# Adjusting share of Rh replaced by Au to reach a chosen linear thermal expansion coefficient at 300 K in MgRh (CsCl type)

Task: find the share of Rh replaced by Au at which the linear thermal expansion coefficient at 300 K of MgRh (CsCl type) reached 19 ×10⁻⁶/K, within 1 ×10⁻⁶/K. Calculations were run with PBEsol in VASP. Settings available for the runs: 0, 25, 50 and 100 %. Nothing in between could be run.

A first calculation at 0 % gave 12 ×10⁻⁶/K. The first run had used a setting at one end of the range, and its result was too low. Only settings on one side were left, so 50 % came next. It gave 14 ×10⁻⁶/K.

The change went toward the target but did not reach it. A run further on, at 100 %, gave 19 ×10⁻⁶/K. This result was close enough to the target of 19 ×10⁻⁶/K, within the tolerance, and the search was finished.

The table below records every run, in the order in which it was carried out.

```
share replaced (%)  linear thermal expansion at 300 K (×10⁻⁶/K)
0                                                            12
50                                                           14
100                                                          19
```